Finding the pressure that gives NiCu3Ag2Sn2 (R3m) a chosen mean nearest-neighbour distance

The mean nearest-neighbour distance of NiCu3Ag2Sn2 (R3m) should come to 2.6075 Å, within 0.0010 Å. The question is which pressure achieves this. Runs with r2SCAN in the unnamed code are used to find out. Only 0, 1.5, 3 and 4.5 GPa can be used. Other settings are not available for runs.

The first run is at 0 GPa. It gives 2.6171 Å. The value so far is too high. It is known that pressure usually brings the atoms closer together. The next setting is therefore 3 GPa. It gives 2.5991 Å. The last two runs define a straight line. It meets the target near 1.6 GPa. The run is made at 1.5 GPa, the nearest setting, and gives 2.6077 Å. This lies within the tolerance. The search took three runs.

Below is the full list of runs. The rows follow the order of the calculations.

| pressure (GPa) | mean nearest-neighbour distance (Å) |
|---|---|
| 0 | 2.6171 |
| 3 | 2.5991 |
| 1.5 | 2.6077 |